Let us ask at what pressure the lattice parameter c of LaNbO4 (C2/c) equals 5.1996 Å, allowing a tolerance of 0.0100 Å. The answer comes from calculations with PET-OMAD-S, made in UPET. For this question the available settings are 0, 4, 8 and 12 GPa, and the answer must be drawn from among them.

We begin at 0 GPa and obtain 5.2195 Å.

The value so far is too high. Since pressure usually shortens the lattice parameters, the next setting lies on the side that corrects this, and it is 4 GPa. It gives 5.1639 Å.

No available setting reaches 5.1996 Å within the tolerance. The target lies between the results for the neighbouring settings 0 GPa and 4 GPa, but neither result is close enough. The closer of the two is 0 GPa, with 5.2195 Å. A straight line between the two results reaches the target at about 1.4 GPa.